SnGeSiC (Pmm2): solving for the pressure that yields a given mean nearest-neighbour distance

We want to find the pressure at which SnGeSiC (Pmm2) has a mean nearest-neighbour distance of 2.09 Å, give or take 0.01 Å. The runs use PBEsol in VASP. The set of settings that can be run is fixed to 0, 4, 8, 12 and 16 GPa.

At 0 GPa, the first calculation comes out at 2.11 Å. The current result is too high. It is known that pressure usually brings the atoms closer together, so the search continues with 4 GPa. This gives 2.09 Å. Since the value is within the tolerance, the workflow stops at this point.